Among 9 crystals of space group P2/m that contain molybdenum, we look for a density of states near the Fermi level of 0.41 states/eV per atom. A deviation of up to 0.01 states/eV per atom is accepted. Candidates are calculated one by one with SCAN, using VASP 6.6.1. The atomic positions and cells were first relaxed with PBEsol.

For every candidate, we already know the mean atomic mass:

```
candidate  mean atomic mass (u)
TaMo3                     117.2
NbMo3                      95.2
WMo3                      117.9
NiMo3                      86.6
TaMo5                     110.1
TiMo5                      87.9
NbCrMo2N4                  49.1
WMo7                      106.9
WMo5                      110.6
```

In crystals of space group P2/m that contain molybdenum, mean atomic mass and density of states near the Fermi level mostly move in opposite directions: a higher mean atomic mass goes with a lower density of states near the Fermi level. Earlier results show this, and we use it here.

First candidate: TaMo5. Result: 0.45 states/eV per atom. This is too high. So the next crystal should have a higher mean atomic mass. We take TaMo3, with mean atomic mass 117.2 u. It gives 0.41 states/eV per atom. This is the crystal we wanted. It took two runs.